Which of 16 crystals that contain caesium has a maximum zone-centre phonon frequency without LO shift of 426.68 cm⁻¹, within 60.00 cm⁻¹? To answer this, I calculated the maximum zone-centre phonon frequency without LO shift of one candidate after another with PET-OMat-S+D3(BJ) in UPET.

The mean nearest-neighbour distance of each candidate is known from earlier calculations and is listed below.

```json
[
  {"candidate": "CsCdP", "structure": "P4/nmm", "mean nearest-neighbour distance (Å)": 2.996},
  {"candidate": "Cs2TiCl6", "structure": "Fm-3m", "mean nearest-neighbour distance (Å)": 2.644},
  {"candidate": "Cs5SrCaP3", "structure": "I-4m2", "mean nearest-neighbour distance (Å)": 3.421},
  {"candidate": "CsZnAs", "structure": "P-6m2", "mean nearest-neighbour distance (Å)": 2.908},
  {"candidate": "Cs3LiGe4", "structure": "Pnma", "mean nearest-neighbour distance (Å)": 3.000},
  {"candidate": "CsRbPb2Cl6", "structure": "Pmn2_1", "mean nearest-neighbour distance (Å)": 2.955},
  {"candidate": "CsNaMnH6", "structure": "F-43m", "mean nearest-neighbour distance (Å)": 1.944},
  {"candidate": "Cs4MnAs2Cl12", "structure": "R-3m", "mean nearest-neighbour distance (Å)": 2.672},
  {"candidate": "CsTlICl", "structure": "P4mm", "mean nearest-neighbour distance (Å)": 3.238},
  {"candidate": "Cs6ZnSnSe6", "structure": "Cm", "mean nearest-neighbour distance (Å)": 2.922},
  {"candidate": "Cs3La3Si2Br4", "structure": "Cc", "mean nearest-neighbour distance (Å)": 3.115},
  {"candidate": "Cs2BrCl", "structure": "R-3m", "mean nearest-neighbour distance (Å)": 3.535},
  {"candidate": "Cs3La3Si2Cl4", "structure": "Cc", "mean nearest-neighbour distance (Å)": 3.040},
  {"candidate": "CsInS3", "structure": "P2_1/c", "mean nearest-neighbour distance (Å)": 2.534},
  {"candidate": "CsKMnH6", "structure": "F-43m", "mean nearest-neighbour distance (Å)": 1.968},
  {"candidate": "Cs2SnPbBr6", "structure": "P4/m", "mean nearest-neighbour distance (Å)": 3.100}
]
```

To choose among the candidates, I relied on earlier results for crystals that contain caesium: in these, the maximum zone-centre phonon frequency without LO shift is mostly lower where the mean nearest-neighbour distance is larger. For the first candidate, Cs2BrCl, the calculation gives 113.21 cm⁻¹. To raise the result, I turned to CsTlICl, which has a smaller mean nearest-neighbour distance of 3.238 Å. Its result is 110.66 cm⁻¹. The result for CsTlICl moved away from the target, contrary to the rule of thumb, so the mean nearest-neighbour distance is clearly not the only factor. I continued the search from here. Since the result falls short of the target, the next candidate has a smaller mean nearest-neighbour distance. I took CsRbPb2Cl6 (2.955 Å) and obtained 216.83 cm⁻¹. Drawing a straight line through the two most recent results gives a mean nearest-neighbour distance of roughly 2.396 Å. I therefore calculated CsInS3 (2.534 Å), the nearest candidate left, and obtained 460.26 cm⁻¹. This crystal is therefore the one I was looking for.